Using r2SCAN in the unnamed plane-wave code, we searched for the strain along [111] under uniaxial stress giving a volume per atom of 35.166 Å³ for PbTe (rock salt), to within 0.020 Å³. The search was limited to the settings for which runs were possible, namely 0, +1.2, +2.4 and +3.6 %.

The first run, at 0 %, gave 34.884 Å³. The result so far was too low. It is known that stretching a crystal usually gives it more volume, so +1.2 % was chosen next and gave 35.021 Å³. Following a straight line through the previous two runs to about +2.5 %, we ran at the nearest setting, +2.4 %, and obtained 35.161 Å³. It was within the tolerance, so the search stopped there.